The task is to determine the strain along [001] under uniaxial stress at which the transverse strain of SrHfZn2 (P4/mmm) reaches −0.35 %, within 0.07 %. This is addressed by calculations with SevenNet-0 in SevenNet 0.13.0. Calculations are available only at the following settings: -2, -1, +1 and +2 %.

The starting point is −2 %. The result there is 0.71 %. At this stage the result is too high. It is known that a crystal that is stretched in one direction usually shrinks across it. The search therefore moves to +1 %, where the value is −0.33 %. This is within the tolerance of the target, and the search ends.